**Screening of films with (11-20) faces for a target ionisation energy**

Which of 12 films with (11-20) faces has an ionisation energy of 5.485 eV within 0.100 eV? To answer this, the ionisation energy was calculated candidate by candidate using PBE in Quantum ESPRESSO 7.5.

The band gap of each candidate, taken from earlier calculations, is listed below.

| candidate | crystal structure | film | band gap (eV) |
|---|---|---|---|
| Al3In2As3P2(11-20) | R3m | 8.2 Å | 1.29 |
| AlAgO2(11-20) | R-3m | 5.8 Å | 1.47 |
| YScAlN3(11-20) | P3m1 | 8.0 Å | 0.81 |
| ZnGeN2(11-20) | R3m | 9.7 Å | 0.30 |
| Mg2PCl(11-20) | P3m1 | 9.9 Å | 1.52 |
| Al5Ga5Sb4As6(11-20) | – | 10 Å, Sb at the surface | 0.40 |
| ScN(11-20) | P6_3/mmc | 9.2 Å | 0.86 |
| Al4GaAs5(11-20) | R3m | 4.1 Å | 1.85 |
| YAgF4(11-20) | R-3m | 6.0 Å | 2.57 |
| Zn2SeS(11-20) | P3m1 | 3.9 Å | 2.90 |
| Si2GeSn(11-20) | R3m | 8.2 Å, H-capped | 1.13 |
| Ga2In3As4P(11-20) | R3m | 4.2 Å | 1.57 |

For films with (11-20) faces, earlier results indicate that the ionisation energy tends to be higher when the band gap is larger. This was used to select the next candidate.

Starting with Ga2In3As4P(11-20), the ionisation energy comes out as 5.218 eV.

Too low. Moving to a larger band gap, the next candidate is YAgF4(11-20) (2.57 eV), which yields 6.782 eV.

Linear estimate: a band gap of about 1.74 eV. Nearest remaining candidate: Al4GaAs5(11-20), with 1.85 eV. Result: 5.534 eV.

With this result within the tolerance, the search is complete. It required three runs.